Goal: find which of 12 antimony-doped crystals comes to a maximum gap near the Fermi level of 0.37 eV, within 0.04 eV. I ran rVV10 in the unnamed code, one candidate after another.

I collected the distance to the site's neighbours of the candidates from earlier calculations in this table:

```
candidate     crystal structure                      defect  mean distance to neighbours (Å)
BiTeF                    P6_3mc  Sb-doped, cell of 24 atoms                           3.0136
GaS                        R-3m  Sb-doped, cell of 52 atoms                           2.6064
SiBi4Te7                  P-3m1  Sb-doped, cell of 48 atoms                           3.2031
WSe2                   P6_3/mmc  Sb-doped, cell of 24 atoms                           2.7979
Al3Ga5Se4S4                P3m1  Sb-doped, cell of 48 atoms                           2.6187
Mo4Te3Se4S                   Pm  Sb-doped, cell of 24 atoms                           2.8262
PbO                      P6_3mc  Sb-doped, cell of 32 atoms                           2.1247
Ge2SeS                   P2_1/m  Sb-doped, cell of 32 atoms                           2.6466
SiS2                       Ibam  Sb-doped, cell of 36 atoms                           2.5398
W2Mo2Te5Se2S                 Cm  Sb-doped, cell of 24 atoms                           2.8125
BiS2                       C2/m  Sb-doped, cell of 36 atoms                           2.7643
WMo2Te4Se2                P-6m2  Sb-doped, cell of 36 atoms                           2.7791
```

I chose the next candidate using a trend from earlier results for antimony-doped crystals: where the distance to the site's neighbours is larger, the maximum gap near the Fermi level is mostly smaller.

The search starts at Sb-doped PbO, whose maximum gap near the Fermi level is 1.29 eV. Above the target, so I went to a larger distance to the site's neighbours. Sb-doped Ge2SeS (2.6466 Å) gives 0.91 eV. To bring the value down I chose Sb-doped BiTeF, with a larger distance to the site's neighbours (3.0136 Å). It gives 0.58 eV. That is too high, so next is a crystal with a larger distance to the site's neighbours: Sb-doped SiBi4Te7, with 3.2031 Å. It gives 0.38 eV. That matches the target of 0.37 eV within the tolerance, so this crystal is the one, found after four runs.